Setting the biaxial strain in its plane to match a wanted maximum zone-centre phonon frequency without LO shift for B2PN (single layer)

This search looks for the biaxial strain in its plane that brings the maximum zone-centre phonon frequency without LO shift of B2PN (single layer) to 1120.7 cm⁻¹ within 10.0 cm⁻¹, using the unnamed plane-wave code with r2SCAN. You can choose from -3, -1.5, 0, +1.5 and +3 %. Other settings cannot be run.

At -1.5 %, the first calculation comes out at 1321.0 cm⁻¹. This is too high. To find out which way the value moves, we make a second run at -3 % and get 1393.2 cm⁻¹.

The last two results, joined by a straight line, point to about +2.7 %. Running at the nearest available setting, +3 %, gives 1126.4 cm⁻¹. This is within the tolerance of the target, so the search stops here.